We search 9 crystals of space group R3 for a band gap of 0.683 eV, within 0.100 eV. Each candidate is calculated in turn with PBEsol in GPAW 26.7.0. All structures were first relaxed with PBE. The calculations here used those structures. The table below gives the known mean atomic mass of each candidate.

```
candidate   mean atomic mass (u)
TaNbAg2O6                  58.56
KNaNb2O6                   34.39
Ag6WSiO8                   61.70
MgZnGeSnO6                 37.70
MnFeP2O6                   26.87
Pt3TeO6                    80.88
MgZnGe2O6                  33.09
Sc2TaNbSe6                 83.76
LuGa3O6                    48.01
```

Earlier results for crystals of space group R3 show that those with a higher mean atomic mass mostly have a smaller band gap. This guides the choice of candidate. First comes Sc2TaNbSe6. Its result is 0.000 eV. Too low. The next candidate should have a lower mean atomic mass. Pt3TeO6, at 80.88 u, gives 0.000 eV. This lies below the target. We therefore try Ag6WSiO8, whose mean atomic mass is lower, at 61.70 u. Its result is 0.663 eV. This is the crystal that was sought.